A crystal with an ionisation energy of 4.8 eV, to within 0.1 eV, is to be found among 11 films with (110) faces. Each candidate is calculated in turn with r2SCAN in the unnamed plane-wave code.

The following table lists the candidates together with their band gap, taken from earlier calculations.

| candidate | crystal structure | film | band gap (eV) |
|---|---|---|---|
| AlN(110) | zinc blende | 13.9 Å | 3.23 |
| SnPbO3(110) | Cmcm | 6.2 Å | 2.16 |
| Li4HN(110) | I4_1/a | 8.5 Å | 2.23 |
| NbVO4(110) | I4_1md | 9.4 Å | 0.44 |
| MgO(110) | rock salt | 19.3 Å | 2.76 |
| SrCaTe2(110) | P4/mmm | 19.4 Å | 2.15 |
| CdPb4Te5(110) | I4/m | 7.1 Å | 1.17 |
| Mg2V2O7(110) | C2/m | 10.1 Å | 3.23 |
| SiS2(110) | I-42d | 13.6 Å | 2.82 |
| MgZnTe2(110) | – | 11 Å, Te at the surface | 2.54 |
| Ca2Ge3O8(110) | C2/m | 5.1 Å | 3.80 |

Earlier results for films with (110) faces show that those with a larger band gap mostly have a higher ionisation energy. This was used to guide the choice of candidates. First, SnPbO3(110) is calculated, giving an ionisation energy of 5.6 eV. With the result too high, CdPb4Te5(110) is taken next, as its band gap of 1.17 eV is smaller. It gives 4.5 eV. The last value lies below the target. Moving to a larger band gap, SrCaTe2(110) (2.15 eV) is calculated, and 4.7 eV is obtained. The target 4.8 eV is thereby met, so this crystal was taken as the one looked for.